Finding the pressure that gives Bi2Te (P4/nmm) a set volume per atom

The task was to find the pressure that brought the volume per atom of Bi2Te (P4/nmm) to 30.0 Å³, within 0.1 Å³. Calculations were done with PBE+D3(BJ) in VASP 6.6.1. The search was limited to the settings for which runs were possible, namely 0, 0.5, 1, 1.5 and 2 GPa.

A first run at 2 GPa gave 28.8 Å³. The value was too low. Since pressure lowers the volume per atom, the next run used 1.5 GPa, which gave 29.1 Å³. From a straight line through the last two points, the target lay at about 0.00 GPa. The run at 0 GPa, the nearest setting, gave 30.0 Å³. This met the target of 30.0 Å³ within the tolerance after three runs in total.

The runs are listed below in the order in which they were done.

| pressure (GPa) | volume per atom (Å³) |
|---|---|
| 2 | 28.8 |
| 1.5 | 29.1 |
| 0 | 30.0 |